Using LDA in FLEUR, calculate the minimum direct gap of 10 crystals that contain fluorine one by one until one comes to 1.44 eV within 0.20 eV. Before these runs the structures were relaxed with a different method, PBE+D3(BJ).

Before starting, the mean atomic mass of each crystal is available, as follows.

| candidate | mean atomic mass (u) |
|---|---|
| CaBiS2F (P4/nmm) | 66.44 |
| TaF5 (I4/m) | 45.99 |
| BaSnF4 (P4/nmm) | 55.34 |
| Na4SrSe2F2 (P4/mmm) | 41.72 |
| LiYH2F2 (R3m) | 22.64 |
| SbOF (Pnma) | 52.25 |
| HgF2 (rutile) | 79.53 |
| SbOF (P2_1/c) | 52.25 |
| YF3 (Immm) | 36.48 |
| LuAgNF (R3m) | 78.96 |

Past results for crystals that contain fluorine: where the mean atomic mass is higher, the minimum direct gap is mostly smaller. Choosing candidates on that basis. Started with LiYH2F2. Its minimum direct gap comes out at 3.21 eV. That is above the target. Moved to a higher mean atomic mass with YF3, at 36.48 u. Result: 7.02 eV. Against the rule of thumb, YF3 ends up further from the target. Evidently the mean atomic mass alone does not decide it. Continuing the search. Going to a higher mean atomic mass because the value is too high: HgF2, mean atomic mass 79.53 u, result 1.57 eV. This is the crystal sought (target 1.44 eV). Search stopped after three runs.